Calculations with MS2 in VASP are made for one candidate after another, to find which of 11 crystals that contain lead has a mean nearest-neighbour distance of 2.6432 Å within 0.0300 Å. The following table lists the mean atomic mass of each candidate, which is already known.

```
candidate         structure  mean atomic mass (u)
Ge5Sn2Pb               P3m1                100.97
CdPbS2                P-4m2                 95.93
PbTiO3     cubic perovskite                 60.61
PbS               rock salt                119.63
SiGe2Pb               P-4m2                 95.14
Ni2RuPb             Heusler                106.41
Sr2HfPbO6              C2/m                 65.69
ScNbPb2O6              Amm2                 64.83
Li2PbBiSb              P4mm                110.36
Sc3PbC                Pm-3m                 70.82
TaAlPb2O6            P4/mmm                 71.83
```

Among crystals that contain lead, a higher mean atomic mass has in earlier results mostly gone with a larger mean nearest-neighbour distance. The search makes use of this. The first candidate is Li2PbBiSb, whose mean nearest-neighbour distance comes out as 2.9093 Å. The value lies above the target. The next candidate has a lower mean atomic mass: SiGe2Pb, at 95.14 u, which gives 2.5094 Å. From a straight line through the last two points, a mean atomic mass of about 100.23 u is expected to meet the target. Ge5Sn2Pb comes closest at 100.97 u and gives 2.5836 Å. A straight line through the last two results puts the target at a mean atomic mass of about 105.65 u. Of the candidates left, Ni2RuPb comes nearest (106.41 u), and it gives 2.6159 Å. This crystal is the one sought, and the search ends here.